Which of 14 crystals that contain boron has an effective electron mass of 0.40 mₑ, within 0.01 mₑ? The effective electron mass is calculated with LDA in CP2K, one candidate at a time. The table below shows each candidate's band gap, as found in earlier calculations.

| candidate | structure | band gap (eV) |
|---|---|---|
| Ga2B2AsN3 | P-6m2 | 0.641 |
| InBN2 | P-4m2 | 0.933 |
| AlGa2BN4 | R3m | 2.880 |
| BP | zinc blende | 1.219 |
| Al2GaBAs4 | Cm | 0.309 |
| In2BN3 | P3m1 | 0.459 |
| InTlB2O6 | R-3 | 1.661 |
| InBN2 | Pmn2_1 | 1.192 |
| AlGa2BAs4 | Cm | 0.549 |
| B4SbP3 | P-43m | 0.946 |
| InBN2 | I-42d | 2.009 |
| B3AsP2 | Cm | 0.954 |
| Ga2BP3 | P3m1 | 0.718 |
| InB2PN2 | P3m1 | 0.517 |

For crystals that contain boron, earlier data suggest the band gap and the effective electron mass mostly rise together: a larger band gap usually means a larger effective electron mass. This steers the search.

We start with InBN2 (P-4m2). Its effective electron mass comes out at 0.19 mₑ. Too low, so the next pick has a larger band gap. That is InBN2 (I-42d), at 2.009 eV, and it comes out at 0.37 mₑ. The result is below the target. Moving to a larger band gap, we try AlGa2BN4 (2.880 eV), which gives 0.40 mₑ. That matches 0.40 mₑ closely enough, so this crystal is the one.